Picking a crystal from crystals that contain bismuth by its formation energy

This page records a search among 10 crystals that contain bismuth for a formation energy of -2.861 eV/atom (tolerance 0.100 eV/atom). Calculations were done one by one with MACE-MPA-0 in MACE. The table below gives the volume per atom of each candidate, taken from earlier calculations.

| candidate | volume per atom (Å³) |
|---|---|
| NbSn2BiO6 (Amm2) | 17.5 |
| Bi2Sb2Te4SeS (Cm) | 33.5 |
| NaHf2BiO6 (P4mm) | 14.3 |
| ZnSiBi2 (R3m) | 31.2 |
| SrMnPbBi (I4/mmm) | 30.1 |
| Na4Bi3SbSe8 (R-3m) | 27.3 |
| Lu2BiN (P4/nmm) | 22.1 |
| ZnSiBi2O6 (R3) | 12.0 |
| AlBiSbAs (R3m) | 25.9 |
| YAl2BiO6 (R32) | 10.8 |

For crystals that contain bismuth, earlier results point to a pattern: a larger volume per atom usually comes with a higher formation energy. That is what I went by here.

The first candidate is SrMnPbBi, and its formation energy comes out as -0.174 eV/atom. To bring the value down I chose YAl2BiO6, with a smaller volume per atom (10.8 Å³). It gives -2.817 eV/atom. This is the crystal I was looking for, so the search ends here.